V2MoO8 (Cmm2): finding the strain along [100] under uniaxial stress that gives a chosen band gap

Using G0W0@r2SCAN in VASP 6.6.1, I searched for the strain along [100] under uniaxial stress that brings the band gap of V2MoO8 (Cmm2) to 1.971 eV, within 0.008 eV. I took the crystal structures as relaxed with r2SCAN and did not relax them again. Runs can be done at -1.5, -0.75, 0, +0.75 and +1.5 % and at no other setting.

The search began at +1.5 %, with a result of 1.957 eV.

Starting from the extreme setting gave a result below the target, so there was only one direction left to go. I moved to +0.75 %, and the result was 1.998 eV. This search ended without a match. +0.75 % and +1.5 % are next to each other among the available settings, and their results enclose 1.971 eV, yet both fall outside the tolerance. I record +1.5 % as the closest, with 1.957 eV. Interpolating linearly between them puts the target at about +1.24 %.